Using r2SCAN in VASP, I search for the biaxial strain in the (100) plane that gives HfTiCN (P4/mmm) a volume per atom of 10.670 Å³, with a tolerance of 0.020 Å³. In this workflow I am limited to the settings -2.4, -1.6, -0.8 and 0 %.

The run at 0 % comes first and gives 11.064 Å³.

At this point the result was too high. It is known that stretching a crystal usually gives it more volume, so the next run used -1.6 % and gave 10.807 Å³.

A straight line through the last two runs reaches the target at about -2.45 %. The nearest available setting is -2.4 %, which gives 10.681 Å³.

That is within the tolerance, so the search stops here.